The aim of this part of the work was to locate the biaxial strain in the (0001) plane for which the mean nearest-neighbour distance of GaSe (R3m) equals 2.4304 Å within a tolerance of 0.0010 Å. The calculations were carried out with r2SCAN+D3(BJ) in VASP. Since runs are possible only at -2, -1, 0, +1 and +2 %, the answer is restricted to these values.

The search started from 0 %, which gives a value of 2.4426 Å. It is known that stretching a crystal usually moves its atoms apart. As the current result was too high, this pointed to -1 % as the next setting, and the run there gave 2.4367 Å.

Drawing a straight line through the last two points suggests that the target is reached at roughly -2.1 %. At the nearest available setting, -2 %, the calculation yields 2.4307 Å. The result is thus within the tolerance, and the search concluded after three runs in total.

For completeness, every run discussed in this section is collected in the following table, arranged in the order in which it was carried out.

\begin{tabular}{lr}
\hline
strain (\%) & mean nearest-neighbour distance (Å) \\
\hline
0 & 2.4426 \\
-1 & 2.4367 \\
-2 & 2.4307 \\
\hline
\end{tabular}